## Search over biaxial strain in the (001) plane for a given mean nearest-neighbour distance of SrZn13 (Fm-3c)

The question is at which biaxial strain in the (001) plane the mean nearest-neighbour distance of SrZn13 (Fm-3c) comes to 2.581 Å, within 0.005 Å. The runs use PBEsol in VASP. Runs are possible only at -3, -2, -1 and 0 %.

First run at −3 %. Result: 2.525 Å. The value is too low. We know that stretching a crystal usually moves its atoms apart. So we move to −1 %. The result is 2.570 Å.

The step helped, but more is needed. At 0 %, the run gives 2.594 Å. Between −1 % and 0 % there is no further setting. The target 2.581 Å lies between their results. Neither is within the tolerance. We report −1 % as the closest, with 2.570 Å. A straight line through the two results gives about −0.5 %.